## The maximum atomic spin moment of films that contain palladium and the search for a target value

For a set of 16 films that contain palladium, the task is to find one with a maximum atomic spin moment of 3.66 μB, within 0.10 μB. Candidates are calculated one by one with PBEsol in the unnamed plane-wave code. The density of states near the Fermi level of each candidate is known from earlier calculations and is listed in the table below.

```
candidate            crystal structure                     film  DOS within 0.2 eV of the Fermi level (states/eV per atom)
Mn5Pd3Pt2Ge5(10-10)                  –  10 Å, Pt at the surface                                                        0.5
Fe3CoNiPd(010)                    Amm2                    7.3 Å                                                        1.0
Mn2NiPd(110)                         –   8 Å, Mn at the surface                                                        0.6
MnPdGe(10-10)                        –  10 Å, Pd at the surface                                                        0.5
Th5Mn4Pd6Si10(100)                   –  10 Å, Mn at the surface                                                        0.8
NiPd(10-10)                       R-3m                    4.6 Å                                                        1.7
FePd(10-10)                       R-3m                    3.9 Å                                                        0.9
Fe3NiPdPt(010)                    Amm2                    5.5 Å                                                        0.9
Co4Pd3(100)                       C2/m                   15.6 Å                                                        1.0
Co2Pd4Si3(010)                    Amm2                   15.5 Å                                                        0.6
NiAuPd2(110)                         –   8 Å, Au at the surface                                                        1.4
Ni4Pd(10-11)                      R-3m                    6.6 Å                                                        1.7
Fe3Co5Pd2(110)                       –  10 Å, Pd at the surface                                                        0.9
Ni5Pd(100)                           –   8 Å, Ni at the surface                                                        1.7
Ba2CoPdAs2(11-20)                    –   9 Å, Co at the surface                                                        0.9
Ta5V3Pd(100)                         –   10 Å, V at the surface                                                        1.3
```

The next candidate was chosen using a trend from earlier results for films that contain palladium: a higher density of states near the Fermi level mostly goes with a smaller maximum atomic spin moment.

1. Ta5V3Pd(100) is calculated first, with a result of 1.88 μB.
2. Since the value is too low, the next candidate is Mn2NiPd(110), with a lower density of states near the Fermi level of 0.6 states/eV per atom. Its result is 3.76 μB.

This crystal is therefore the one the search was looking for.